Among 9 crystals of space group Cm, the aim is a band gap of 0.8 eV within 0.2 eV. Candidates are calculated one after another with mBJ in VASP 6.6.1. All calculations use structures relaxed beforehand with PBEsol. The mean atomic mass, already known, is listed for each candidate below.

```
candidate   mean atomic mass (u)
Al2GaInP4                  45.30
Zn6Cd2SeS7                 57.53
MnZnSe2                    69.56
Sc2Al3GaN6                 27.05
MnZnTe2                    93.88
MnZnS2                     46.11
Mg2Al3GaO8                 23.38
SnPbTeS                   121.39
ScInO3                     41.55
```

Since earlier results for crystals of space group Cm show a smaller band gap mostly where the mean atomic mass is higher, the candidates are chosen with this in mind.

For MnZnSe2, the first candidate, the result is 1.9 eV. With the value above the target, MnZnTe2 is tried next for its higher mean atomic mass of 93.88 u. The result is 1.4 eV. The next candidate, SnPbTeS, has a higher mean atomic mass (121.39 u), as the last result was too high. It gives 0.2 eV. After three runs, the search ends without a match. The results and the guiding rule place the mean atomic mass of the wanted crystal between 93.88 u and 121.39 u, but no candidate not yet tried lies in that interval. Closest result: MnZnTe2, with 1.4 eV.